The aim is to find which of 10 point defects in crystals that contain tungsten has a change in volume per atom of 1.936 %, within 0.100 %. The change in volume per atom is calculated for one candidate at a time with PET-OMat-S+D3(BJ) in UPET. The table below lists the distance to the site's neighbours of each candidate as obtained in earlier calculations.

| candidate | crystal structure | defect | mean distance to neighbours (Å) |
|---|---|---|---|
| WMoSe4 | P-6m2 | Sb-doped, +2.4% biaxial strain in the (0001) plane, cell of 24 atoms | 2.718 |
| W2Se3S | P3m1 | Br-doped, cell of 24 atoms | 2.609 |
| W3MoSe5S3 | P3m1 | P-doped, cell of 36 atoms | 2.434 |
| W4SeS7 | P3m1 | As-doped, cell of 36 atoms | 2.563 |
| WMoS4 | P-3m1 | In-doped, cell of 48 atoms | 2.536 |
| WMo3Se5S3 | P3m1 | Cl-doped, cell of 36 atoms | 2.526 |
| WMoTeS3 | P3m1 | 5.56% Bi | 2.835 |
| WMoSeS3 | P3m1 | 25% Bi | 2.660 |
| W2Mo2TeS7 | P3m1 | P-doped, cell of 36 atoms | 2.445 |
| W3MoSe4S4 | P-6m2 | 25% P | 2.428 |

For point defects in crystals that contain tungsten, a larger distance to the site's neighbours has in earlier results usually been accompanied by a larger change in volume per atom. The next candidate was selected accordingly.

For the first candidate, P-doped W2Mo2TeS7, the change in volume per atom comes out as -0.362 %. The result lies below the target, so Br-doped W2Se3S, whose distance to the site's neighbours is larger at 2.609 Å, is calculated next. It yields 1.429 %. A linear estimate based on the two most recent results suggests a distance to the site's neighbours near 2.655 Å. Calculated next is WMoSeS3 with 25% Bi, the nearest remaining at 2.660 Å, giving 4.640 %. Within the set of candidates, the search produced no match. According to the results and the rule governing the search, a distance to the site's neighbours between 2.609 Å and 2.660 Å would be required. No untried candidate has a value in this interval. The result closest to it was 1.429 %, for Br-doped W2Se3S.